**Crystals that contain boron: locating a crystal with a chosen band gap**

This search covers 10 crystals that contain boron. We seek a band gap of 0.72 eV within 0.08 eV. Each candidate is calculated in turn with r2SCAN in VASP.

Known values of mean nearest-neighbour distance from earlier calculations:

```
candidate,structure,mean nearest-neighbour distance (Å)
BAs,NiAs type,2.3186
Sc3AlB2N6,Cm,1.7231
HgPb2B2O6,R-3m,1.7120
MgB2C2,Pnnm,1.7205
In6BAs2P5,I4mm,2.4864
Sc2In2BN5,R3m,2.1821
ReMoB2,I-4m2,2.0839
Hf4BC3,Pm-3m,2.3378
B4As3P,P-43m,2.0180
HfTaB2,P4/mmm,2.3442
```

Earlier results for crystals that contain boron show that a larger mean nearest-neighbour distance mostly goes with a smaller band gap. This guides the choice.

The first candidate is B4As3P. Its band gap comes out at 1.36 eV.

Since the value is too high, we try Sc2In2BN5. Its mean nearest-neighbour distance of 2.1821 Å is larger. The result is 1.31 eV.

Too high, so a crystal with a larger mean nearest-neighbour distance is tried: HfTaB2, at 2.3442 Å, which gives 0.00 eV.

A linear estimate from the last two results points to a mean nearest-neighbour distance near 2.2551 Å. The closest remaining candidate is BAs (2.3186 Å). Its result is 0.00 eV.

The search found no matching crystal. Judging by the results and the guiding rule, the wanted mean nearest-neighbour distance lies between 2.1821 Å and 2.3186 Å. The untried candidates all fall outside these limits. Of the computed crystals, Sc2In2BN5 came nearest, at 1.31 eV.